The surface energy of ScCu2IN2 (P-6m2) is to reach 0.558 J/m², within 0.004 J/m², by choice of the thickness of a film with (11-20) faces. Runs use PET-MAD-S 1.6 in UPET. The available settings are limited to 4.8, 6.5, 8.1 and 9.7 Å.

First run at 4.8 Å: 0.684 J/m². The result of the first run, made at an end of the range, is too high. Only settings on one side are left, and 6.5 Å comes next, giving 0.568 J/m². The change was in the right direction but insufficient, so 9.7 Å is next: 0.519 J/m². The results at 6.5 Å and 9.7 Å bracket the target. At 8.1 Å, between them, the result is 0.557 J/m². This is within the tolerance. The search is complete after four runs.